Finding the biaxial strain in the (10-10) plane that gives MnNiP (P-62m) the wanted density

Using PBEsol in VASP, we look for the biaxial strain in the (10-10) plane at which MnNiP (P-62m) reaches a density of 7.25 g/cm³, allowing 0.01 g/cm³ either way. Only a fixed set of settings is available for runs, namely 0, +0.8, +1.6 and +2.4 %.

At +1.6 %, the first calculation gives 7.18 g/cm³. So far the result is too low. The physics helps here: stretching a crystal usually lowers its density. Following that, we go to 0 %, which gives 7.31 g/cm³. A straight line through the last two runs reaches the target at about +0.74 %. The nearest available setting is +0.8 %, which gives 7.25 g/cm³. With that, the result is inside the tolerance and no further runs are needed.

The table below collects every run from this page, in the order they were made.

```
strain (%)  density (g/cm³)
1.6                    7.18
0                      7.31
0.8                    7.25
```